We ask which of 12 crystals of space group F-43m has an effective hole mass of 1.1 mₑ, within 0.1 mₑ. We compute the effective hole mass for one candidate at a time with PBEsol in VASP.

Earlier calculations give the band gap of each candidate, as listed below.

\begin{tabular}{lr}
\hline
candidate & band gap (eV) \\
\hline
Mg4TiSiO8 & 4.7 \\
BaSrTiSnO6 & 3.1 \\
MgTiGaIr & 1.0 \\
Si4GePbN8 & 1.9 \\
Ga4CdSnO8 & 0.5 \\
MgZnAl4Te8 & 0.6 \\
KLaNbBiO6 & 0.6 \\
Cd8Te6SeS & 0.5 \\
TiSi5N8 & 3.1 \\
CsLiNiF6 & 1.6 \\
CsKAgBiBr6 & 1.1 \\
SiPb6O8 & 2.1 \\
\hline
\end{tabular}

Previous results on crystals of space group F-43m indicate that the effective hole mass is mostly larger where the band gap is larger. The search relies on this trend.

Our first candidate, CsLiNiF6, yields 3.5 mₑ. The value lies above the target, so we move to a smaller band gap. Ga4CdSnO8 has 0.5 eV and gives 1.1 mₑ. It matches 1.1 mₑ within the tolerance. The search ends after two runs.